Among 15 crystals of four elements, I looked for one with a Young's modulus of 223.6 GPa (within 8.0 GPa), calculating candidates one by one with SevenNet-l3i5 in SevenNet.

From earlier calculations, the formation energy is already available for all candidates:

```
candidate,structure,formation energy (eV/atom)
Al2In4Sb3N3,Cm,0.00
Cu5Ag7Sn3Sb,Pmm2,0.05
BaSrCu4O4,I-4m2,-1.36
MgZn2SeS2,P3m1,-0.97
AlGaIn2O6,P-6m2,-1.99
AlGaCu2O4,P2/c,-1.70
LiTa2AuO6,R3,-2.19
ZrHfTi2Si8,Cm,-0.61
YScInN3,P3m1,-1.13
Zr2GeSnO8,P2/m,-2.42
GaIn3Sb2P2,R3m,-0.11
ZnCdCu2O4,Pm,-0.75
Cd2ClOF,Cmme,-1.36
TiVSiC,R3m,-0.73
Zn2Cd2TeSe3,Pmm2,-0.60
```

Earlier results for crystals of four elements show that those with a higher formation energy mostly have a lower Young's modulus, and this is used to guide the choice of candidates.

The first candidate is ZnCdCu2O4, with a calculated Young's modulus of 43.4 GPa. Since the result is below the target, I chose a crystal with a lower formation energy, namely LiTa2AuO6 (-2.19 eV/atom), which gave 137.1 GPa. That is too low, so the next candidate should have a lower formation energy: Zr2GeSnO8, at -2.42 eV/atom. It gave 227.3 GPa. With this result, the crystal sought has been found, after three runs.